Among 15 films with (100) faces, which one has an electron affinity of 0.881 eV, to within 0.200 eV? Candidates are calculated one after the other with HSE06@PBE in GPAW 26.7.0. Prior to these calculations, all structures were relaxed with PBE. The band gap of each candidate is known from earlier calculations and is listed below.

```
candidate	crystal structure	film	band gap (eV)
ZnCd2Se3(100)	I-4m2	4.3 Å	2.76
ZrSiO4(100)	I-4m2	5.6 Å	4.99
In2Se3(100)	Imm2	4.2 Å	2.65
Cs2SnCl6(100)	Fm-3m	3.8 Å	4.34
Al4GaAs5(100)	Imm2	4.1 Å	2.57
ZnSO4(100)	I-4	10.0 Å	6.16
ZrGeO4(100)	Cmmm	6.6 Å	3.24
LiGeBO4(100)	I-4	11.4 Å	5.19
Si3SO5(100)	–	13 Å, S at the surface	1.64
BaClF(100)	P4/nmm	8.9 Å	6.38
GeSnO4(100)	Pmn2_1	4.6 Å	1.49
CsClO3(100)	Pmn2_1	13.1 Å	6.55
Al4GaAs2P3(100)	Imm2	7.9 Å	2.04
GaTlTeSe(100)	P4/mbm	8.5 Å	1.19
HfSnO4(100)	P-42_1m	4.8 Å	3.89
```

Previous calculations on films with (100) faces show a tendency for the electron affinity to be smaller when the band gap is larger. This tendency informs the choice of the next candidate.

GaTlTeSe(100) is taken as the first candidate. The calculated electron affinity is 4.628 eV. The value lies above the target. The search therefore moves to LiGeBO4(100), whose band gap of 5.19 eV is larger, and obtains 3.402 eV. Being above the target, this result points to a crystal with a larger band gap. CsClO3(100), whose band gap is 6.55 eV, gives 0.817 eV. This crystal is therefore the one sought, and the search ends after three runs.